Among 12 crystals that contain cadmium, we look for one with a band gap of 0.22 eV, to within 0.05 eV. Each candidate is calculated in turn, with PBEsol+D3(BJ) in VASP 6.6.1. For the structures, we relied on a prior relaxation with r2SCAN.

The mean atomic mass is already known for every candidate, as listed below.

| candidate | structure | mean atomic mass (u) |
|---|---|---|
| Cd4TeSeS2 | Amm2 | 90 |
| CdSnAs2 | I-42d | 95 |
| CdCu4HgSi2O8 | Pm | 47 |
| CdCu2SnS4 | I-42m | 61 |
| Zn4Cd2Se3S3 | Cm | 68 |
| CaMgCdO3 | C2/m | 37 |
| Zn4Cd2Te2SeS3 | Cm | 76 |
| CaCd2P2 | P-3m1 | 65 |
| MgZnCdO3 | Cm | 42 |
| Zn4Cd2Te3S3 | Cm | 80 |
| BaSrCdP2 | Cmc2_1 | 80 |
| CaMg2ZnCd2O6 | Cm | 40 |

For crystals that contain cadmium, earlier results suggest a simple rule: a higher mean atomic mass mostly means a smaller band gap. We follow it here.

We begin with CaMg2ZnCd2O6, which gives 1.23 eV. Too high, so we move to a higher mean atomic mass and try Zn4Cd2Te2SeS3 (76 u), which gives 0.24 eV. This crystal meets the target, and we stop after two runs.